Finding the pressure that gives Sn4Pd (Ccce) a chosen density

What pressure brings the density of Sn4Pd (Ccce) to 8.53 g/cm³? We accept anything within 0.06 g/cm³ and find it with PBEsol calculations in the unnamed plane-wave code. Keep in mind that runs are possible only at -2, -1, 0, 0.3, 0.7, 1.5, 3, 5, 7.5 and 10 GPa, and at no other setting.

The first run is at 1.5 GPa, and it gives 8.37 g/cm³. The result is too low. It helps to recall that pressure raises the density. Following that, we try 5 GPa, which gives 8.72 g/cm³. A straight line through the two most recent points crosses the target at about 3.10 GPa. Running at the nearest setting, 3 GPa, gives 8.53 g/cm³. That is within the tolerance of the target, so the search ends here.

For reference, the table collects all of those runs in sequence.

| pressure (GPa) | density (g/cm³) |
|---|---|
| 1.5 | 8.37 |
| 5 | 8.72 |
| 3 | 8.53 |